This workflow looks for the strain along [010] under uniaxial stress that brings the uniaxial stress of TiTa2VC4 (C2/m) to 5.586 GPa, allowing a deviation of 1.000 GPa, and answers the question with PBEsol calculations in GPAW. Calculations are limited to a fixed set of settings, namely -2.4, -1.2, +1.2 and +2.4 %.

The initial run is made at -1.2 % and returns -6.215 GPa.

The value obtained so far is too low. Because more stretching needs more tensile stress, the search moves to +1.2 %, which gives 5.959 GPa. The result is within the tolerance, so the workflow accepts it and stops the search.